## Choice of biaxial strain in the (001) plane for a target volume per atom in Cd3SnTe2Se2 (P4mm)

Problem: at which biaxial strain in the (001) plane does the volume per atom of Cd3SnTe2Se2 (P4mm) reach 26.60 Å³, within 0.06 Å³? Calculations with rev-vdW-DF2 in VASP 6.6.1 answer this. Admissible settings: 0, +1, +2 and +3 %. No intermediate values can be computed.

First run: +1 %, result 27.02 Å³. With the value too high, the next setting is chosen on the side indicated by physics: stretching a crystal usually gives it more volume. This gives 0 %, with the result 26.63 Å³. The tolerance is met, so no further run is needed.